This entry searches 11 crystals of two elements for one whose maximum zone-centre phonon frequency without LO shift is 133.0 cm⁻¹ to within 10.0 cm⁻¹. Candidates are calculated one after another with optB88-vdW, using CP2K.

Values of the mean nearest-neighbour distance from earlier calculations are available for all candidates and are shown below.

| candidate | structure | mean nearest-neighbour distance (Å) |
|---|---|---|
| InSe | P6_3/mmc | 2.697 |
| TaRu | CsCl type | 2.744 |
| TiAs | rock salt | 2.606 |
| TiN | rock salt | 2.125 |
| SnS2 | Pa-3 | 2.642 |
| YZn | CsCl type | 3.091 |
| GaRh | CsCl type | 2.642 |
| HgTe | P3_221 | 2.807 |
| NbC | rock salt | 2.254 |
| SiS2 | CdI2 type | 2.330 |
| ZrZn | CsCl type | 2.898 |

Among crystals of two elements, a larger mean nearest-neighbour distance has generally gone together with a lower maximum zone-centre phonon frequency without LO shift in earlier results, which helps to decide which candidate to try. The crystal SnS2 comes first, and its maximum zone-centre phonon frequency without LO shift turns out to be 283.3 cm⁻¹. That is too high, so a crystal with a larger mean nearest-neighbour distance is chosen next: ZrZn, whose mean nearest-neighbour distance is 2.898 Å. It gives 166.9 cm⁻¹. As the result is too high, the search moves to a larger mean nearest-neighbour distance and takes YZn (3.091 Å), which comes out at 136.8 cm⁻¹. The value is close enough to the target of 133.0 cm⁻¹, so the search ends with this crystal.